For Sc3BiTe4Se2 (single layer), the share of Te replaced by S giving a formation energy of -1.18 eV/atom within 0.02 eV/atom is located with MACE-MPA-0 calculations in MACE 0.3.16. Runs exist for 0, 25, 50, 75 and 100 % and for no other setting.

The calculation at 100 % comes first and gives -1.42 eV/atom. The first run used an extreme setting and gave a value below the target, so only settings on one side remain. The next is 75 %, which gives -1.34 eV/atom.

A linear estimate from the last two runs puts the target at about 25 %. The nearest setting available is 25 %, which gives -1.19 eV/atom. This meets the target within tolerance, which ends the search.